**Target mean nearest-neighbour distance of AlGa3PN3 (Cm) by varying the strain along [001] under uniaxial stress**

At which strain along [001] under uniaxial stress does the mean nearest-neighbour distance of AlGa3PN3 (Cm) reach 1.987 Å, within 0.001 Å? Calculations with PET-MAD-S 1.6 in UPET 0.3.1 answer this. We can run at -3, -2, -1 and 0 % and at no other setting.

At -1 %, the starting value is 1.990 Å.

The value so far is too high. Since stretching a crystal usually moves its atoms apart, the next setting is -2 %, which gives 1.988 Å. This lies close enough to the target of 1.987 Å, and the search is complete after two runs.